**Which of the crystals with the rock-salt structure has the wanted effective electron mass**

We search 14 crystals with the rock-salt structure for one with an effective electron mass of 0.28 mₑ, within 0.01 mₑ. Each candidate is calculated separately with r2SCAN in Quantum ESPRESSO.

We already have the minimum direct gap of every candidate from earlier calculations. The table shows them.

\begin{tabular}{lr}
\hline
candidate & minimum direct gap (eV) \\
\hline
CaS & 3.720 \\
NaCl & 5.964 \\
NaBr & 4.914 \\
LiCl & 7.276 \\
LiBr & 5.801 \\
BaS & 2.706 \\
NaF & 7.377 \\
KF & 6.888 \\
MgS & 4.591 \\
KCl & 5.745 \\
MgO & 5.655 \\
KI & 4.545 \\
KBr & 4.948 \\
AgCl & 3.486 \\
\hline
\end{tabular}

In crystals with the rock-salt structure, a larger effective electron mass mostly goes with a larger minimum direct gap, according to earlier results. This guides the search. First candidate: KI, with 0.35 mₑ. Since the result is too high, the next candidate has a smaller minimum direct gap: AgCl, at 3.486 eV, giving 0.28 mₑ. This is the crystal we wanted. We stop here.